### Screening of crystals that contain lithium for a chosen Young's modulus

To find which of 14 crystals that contain lithium has a Young's modulus of 158.96 GPa within 4.00 GPa, I calculated the candidates one by one using UPET at the PET-OMAD-S level.

Earlier calculations give the volume per atom for every candidate, as shown below.

```
candidate     structure  volume per atom (Å³)
Li6MgCl8          Fm-3m                  17.6
Li2NbF6           P-31m                  10.8
LiGa3        Cu3Au type                  15.9
NaLiSc2S4        P4/mmm                  17.7
NaLiAsPN4           I-4                  11.0
Li4Zn4AsP3        P-43m                  15.6
LiLaGe           P6_3mc                  22.4
LiCd2Pt         Heusler                  16.7
Li7TaO6              R3                   9.2
Li4In2CdPd          R3m                  17.0
LiBe2Ge2         P4/nmm                  14.2
Li2PdSb           F-43m                  15.6
Li2Mg3As2Se      P4/mmm                  18.5
Li3Cu3AsN          Pmmm                  19.6
```

The choice was guided by earlier results for crystals that contain lithium, in which a larger volume per atom mostly came with a lower Young's modulus.

A first calculation for LiBe2Ge2 gave 98.79 GPa. As the result was below the target, the next candidate needed a smaller volume per atom. Li2NbF6, with 10.8 Å³, gave 80.59 GPa. Li2NbF6 did not follow the expected trend, and its result lies further from the target. Factors other than the volume per atom evidently play a part. As the result was below the target, the next candidate needed a smaller volume per atom. Li7TaO6, with 9.2 Å³, gave 155.75 GPa. That places the crystal within the tolerance, and the search among the candidates ended there.